### GeSn (wurtzite): finding the pressure that gives the wanted volume per atom

This page records a search for the pressure that brings the volume per atom of GeSn (wurtzite) to 27.67 Å³ (tolerance 0.03 Å³), using GFN1-xTB in tblite 0.8.0. Runs are possible at 0, 0.5, 1 and 1.5 GPa and at no other settings.

I began with 0 GPa and got 28.27 Å³. The result so far is too high. Since pressure lowers the volume per atom, I moved to 1 GPa, which gives 27.85 Å³. The linear estimate from the last two points is about 1.43 GPa. I ran the closest available setting, 1.5 GPa, and got 27.65 Å³. This meets the target of 27.67 Å³ within the tolerance, and I stopped after three runs.